### Films that contain oxygen: screening by minimum direct gap

This record asks which of 12 films that contain oxygen has a minimum direct gap of 1.78 eV, to within 0.10 eV. The minimum direct gap is calculated for one candidate at a time with PBE in GPAW 26.7.0.

For each candidate, the mean nearest-neighbour distance is already known from earlier calculations and is given here.

```
candidate,crystal structure,film,mean nearest-neighbour distance (Å)
Ag2O3(010),Fdd2,6.5 Å,1.98
SiO2(010),Pna2_1,14.2 Å,1.62
GeO2(0001),P3_121,13.4 Å,1.77
SnO2(010),Pbcn,8.7 Å,2.02
ZnWO4(001),P2/c,7.5 Å,1.84
Mg2ZnO3(001),Immm,9.1 Å,2.05
Mg4CdO5(010),Immm,4.4 Å,2.14
Zn2CdO3(010),Imm2,20.4 Å,2.01
HfSiO4(001),P2_1/c,7.5 Å,1.81
Si5S2O8(001),–,"9 Å, S at the surface",1.68
Nb2O5(100),C2/m,19.4 Å,1.85
CsNa2BO3(100),Pmmn,8.8 Å,1.91
```

Earlier results for films that contain oxygen show that those with a larger mean nearest-neighbour distance mostly have a smaller minimum direct gap, and this guided the choice of candidates. SnO2(010) is calculated first and gives 1.11 eV. Too low. Moving to a smaller mean nearest-neighbour distance, the search takes CsNa2BO3(100), at 1.91 Å, which returns 1.77 eV. That matches 1.78 eV closely enough, so the search stops after two runs.